This entry records a search among 9 crystals that contain sulfur for one with a minimum direct gap of 1.5 eV, to within 0.1 eV. Candidates are calculated one after another using TPSS in VASP 6.6.1. The crystal structures were relaxed beforehand with PBE.

As a guide, the mean atomic mass of each candidate is tabulated below.

| candidate | structure | mean atomic mass (u) |
|---|---|---|
| Li2TaNbS6 | R3 | 48 |
| ZnS | wurtzite | 49 |
| HfS2O6 | Pa-3 | 38 |
| SnS2O6 | Pa-3 | 31 |
| Zn3TeSeS | Cm | 72 |
| ZrHf3S8 | P-4m2 | 74 |
| Zn2SeS | P-4m2 | 60 |
| ZnS | zinc blende | 49 |
| Pb2TeS | P4/mmm | 144 |

For crystals that contain sulfur, previous results indicate that the minimum direct gap is mostly smaller when the mean atomic mass is higher. This is used to order the candidates.

First, ZnS (zinc blende) was calculated, giving 2.2 eV. The result exceeds the target. The next candidate is therefore ZrHf3S8, whose mean atomic mass is higher at 74 u. Its result was 0.8 eV. Drawing a straight line through the previous two results pointed to a mean atomic mass of about 62 u. Among those left, Zn2SeS (60 u) was closest. Its result was 1.7 eV. The straight line through the two latest results met the target at a mean atomic mass of about 63 u, and Zn3TeSeS, at 72 u, was the nearest candidate left. It gave 1.2 eV. The search ends here without a match. On the results so far and the rule that guided the search, the wanted crystal should have a mean atomic mass between 60 u and 72 u, yet none of the untried candidates falls in that range. The closest result was that of Zn2SeS, at 1.7 eV.